The question is which of 10 crystals that contain titanium has a density of 6.011 g/cm³, within 0.200 g/cm³. The density is calculated for one candidate at a time with PET-OMat-S in UPET.

Values of mean atomic mass, already available for each candidate, are as follows.

```
candidate         mean atomic mass (u)
Ti2VCN2 (P-3m1)                     31
Ti2Nb2VN5 (I4mm)                    40
Ti4NbN5 (I4/m)                      35
TiNbV2O8 (Cmm2)                     31
TiAl2Ni3 (P-3m1)                    46
TiTa3P4 (Pm-3m)                     89
Ti2SiO6 (C2)                        24
TiPt (Pmma)                        121
TiS (NiAs type)                     40
Hf2Ti3N5 (R-3m)                     57
```

In earlier results for crystals that contain titanium, the densities and mean atomic masses mostly rise together: a higher mean atomic mass goes with a higher density. The search draws on this. The search starts with Hf2Ti3N5, for which the calculation gives 9.054 g/cm³. Because the result lies above the target, the choice falls on a crystal with a lower mean atomic mass, namely Ti2SiO6 (24 u). The calculated value is 2.245 g/cm³. Since the value falls short of the target, the next candidate should have a higher mean atomic mass. The calculation for TiAl2Ni3, whose mean atomic mass is 46 u, gives 6.139 g/cm³. This lies within the tolerance, and the crystal is accordingly the one being looked for.